Which of 9 crystals of three elements has a minimum optical phonon frequency of 246.4 cm⁻¹, within 4.0 cm⁻¹? Candidates were calculated one at a time using r2SCAN in VASP. Known values of the mean atomic mass for the candidates are tabulated below.

```
candidate	structure	mean atomic mass (u)
GaSiP	R3m	42.93
AlInBi2	P-4m2	139.94
ScAlO3	R3c	23.99
Al4AsP3	Pmm2	34.47
Mg2PbN2	P-3m1	56.76
HfTaB2	P4/mmm	95.27
GaMoO4	Cmmm	38.28
YPO4	I4_1/amd	30.65
CaMg2Bi2	P-3m1	101.33
```

Previous results for crystals of three elements had shown that a higher mean atomic mass was mostly accompanied by a lower minimum optical phonon frequency, and the next pick was based on this.

The search started with GaSiP, which gave 74.2 cm⁻¹. With the result too low, the search moved to a lower mean atomic mass: ScAlO3 (23.99 u), which gave 244.2 cm⁻¹. This crystal fulfilled the target, 246.4 cm⁻¹, and the search ended after two runs.